For 14 crystals with the cubic perovskite structure, the question is which one reaches a band gap of 3.966 eV within 0.300 eV. One candidate after another is calculated with HSE06@PBE, using GPAW. For the relaxation of the structures, which was done first, PBEsol was used.

For all candidates, the mean atomic mass is known already, as listed here.

```
candidate  mean atomic mass (u)
CsMgF3                     42.8
KNbO3                      36.0
BaZrO3                     55.3
NaPbI3                    122.2
ZrSnO3                     51.6
KMgH3                      13.3
KPbBr3                     97.2
LiPbBr3                    90.8
KMgF3                      24.1
CsCaBr3                    82.5
CaZrO3                     35.9
TaAgO3                     67.4
NaNbO3                     32.8
CsSrF3                     55.5
```

Earlier results for crystals with the cubic perovskite structure show that those with a higher mean atomic mass mostly have a smaller band gap, and this guides the choice.

Calculation begins with KNbO3, which gives 3.419 eV. Too low a result leads to NaNbO3, a candidate with a lower mean atomic mass (32.8 u). The calculation gives 3.535 eV. A lower mean atomic mass is needed after this low result, and KMgF3, at 24.1 u, is calculated next, giving 9.535 eV. The search ended without a match. Based on the results gathered and the rule that guided the search, the wanted crystal was expected to have a mean atomic mass between 24.1 u and 32.8 u, yet none of the untried candidates fell within that range. The closest result was that of NaNbO3, at 3.535 eV.